We look for a Fermi velocity of 4.609 ×10⁵ m/s, within 0.200 ×10⁵ m/s, among 11 crystals of space group Cmmm, calculating one candidate at a time with WC in GPAW. The crystal structures were relaxed beforehand with another method, PBEsol.

For guidance we use the mean atomic mass, which is known for all candidates:

| candidate | mean atomic mass (u) |
|---|---|
| NbMo3 | 95.2 |
| W3Mo | 161.9 |
| TiTaAl2 | 70.7 |
| TiNbAl2 | 48.7 |
| AgW3 | 164.8 |
| TiW3 | 149.8 |
| HfTa3 | 180.3 |
| NbW3 | 161.1 |
| FeCo | 57.4 |
| Cr3Ge | 57.2 |
| TiAl2W | 71.4 |

Earlier results for crystals of space group Cmmm show that those with a higher mean atomic mass mostly have a higher Fermi velocity. We use this to guide the choice.

Starting with FeCo, we get a Fermi velocity of 3.592 ×10⁵ m/s. Since the value is too low, the next candidate has a higher mean atomic mass: NbMo3 with 95.2 u, giving 7.163 ×10⁵ m/s. From the last two results, a linear estimate gives a mean atomic mass of about 68.2 u. We take TiTaAl2, the nearest remaining crystal at 70.7 u, and get 4.410 ×10⁵ m/s. So this is the crystal we wanted, found after three runs.